**Finding a crystal with the right minimum direct gap among crystals that contain silicon**

Here we search 13 crystals that contain silicon for one with a minimum direct gap of 1.7 eV, with a tolerance of 0.2 eV. Each step is a PBE calculation in CP2K 2026.2 for a single candidate. The geometry of each crystal comes from an earlier relaxation with PBEsol, a separate method. Before starting, it helps to list what we already know: the mean atomic mass of every candidate.

| candidate | mean atomic mass (u) |
|---|---|
| Hf3Si3N8 (Pm) | 52.27 |
| HfSiGe2O8 (Cmm2) | 39.99 |
| Mg2Zn2SiGeO8 (Imm2) | 29.15 |
| Ca2SiO4 (P6_3mc) | 24.61 |
| ZnCdSi2O6 (R3) | 33.00 |
| RuSi (P2_13) | 64.58 |
| TiSiO4 (P6_3) | 23.32 |
| Sr6SiSN2 (P4/mmm) | 61.39 |
| ZrSiO4 (P2) | 30.55 |
| NbSi2BiO8 (I-4m2) | 40.50 |
| SiGe2 (C2/m) | 57.78 |
| SiGeO4 (P-6m2) | 27.45 |
| Si2GeSnO8 (C2) | 31.29 |

A useful pattern from earlier results: among crystals that contain silicon, a higher mean atomic mass mostly comes with a smaller minimum direct gap. We will use this as a guide. First up is Mg2Zn2SiGeO8, for which we obtain 2.5 eV. To bring the value down toward the target, we try HfSiGe2O8, with a higher mean atomic mass of 39.99 u. The result is 2.2 eV. If the mean atomic mass and the result were linked by a straight line, the target would sit at about 58.06 u. We choose SiGe2, whose mean atomic mass of 57.78 u is closest, and get 0.3 eV. A linear estimate from the last two results suggests a mean atomic mass of about 44.67 u. Among the crystals still left, NbSi2BiO8 is nearest, at 40.50 u. Its result is 1.0 eV. The search is now finished, and it has not found the crystal we were after. From the rule behind the search and the values computed so far, the mean atomic mass should fall between 39.99 u and 40.50 u. Checking the remaining candidates shows that none of them is in this range. The nearest result came from HfSiGe2O8, at 2.2 eV.